We look for a crystal among 11 crystals that contain silicon with a bulk modulus of 213.7 GPa. A deviation of up to 3.0 GPa is accepted. Each candidate is calculated separately with UPET at the PET-MAD-S 1.6 level. The volume per atom of every candidate is already known from earlier calculations. Here they are.

```
candidate	structure	volume per atom (Å³)
Li2La2Si2Ge	Cmc2_1	21.377
Ba4Mg2In2SiGe3	Fmm2	31.098
Si3Sn	C2/m	23.348
MgSiSbAs	I2_12_12_1	26.675
InSiP	R3m	23.735
SiGe	NiAs type	17.741
Cu2HgSiTe4	I-4	28.195
Ti2V2Si3Ge	Pmm2	14.240
Si4GeSn3	Pm	25.803
AlAg12SiSb2	Fmm2	18.106
MoSiC2	P3m1	11.472
```

For crystals that contain silicon, earlier results link volume per atom and bulk modulus. As the volume per atom rises, the bulk modulus usually falls. The choice follows that link.

For Li2La2Si2Ge, the first candidate, we get 60.8 GPa. Since the value is too low, we look for a smaller volume per atom. MoSiC2 has 11.472 Å³. It gives 215.0 GPa. The result is close enough to the target. So this crystal is the one we wanted.